For Pd (fcc), we search for the share of Pd replaced by Rh at which the shear modulus equals 134 GPa within 7 GPa. All runs use PET-OMAD-S in UPET. Only 0, 25, 50, 75 and 100 % are available as settings for the runs.

We start at 0 % and obtain 32 GPa.

The run at the extreme setting returns a value below the target. This leaves settings on one side only, and the next candidate there is 25 %. It yields 71 GPa.

A straight line through the last two runs reaches the target at about 65 %. The nearest available setting, 75 %, gives 131 GPa.

That is close enough to the target 134 GPa, and the search ends. It takes three runs in total.

The table lists every run described above, in the order in which we make them.

```
share replaced (%)  shear modulus (GPa)
0                                    32
25                                   71
75                                  131
```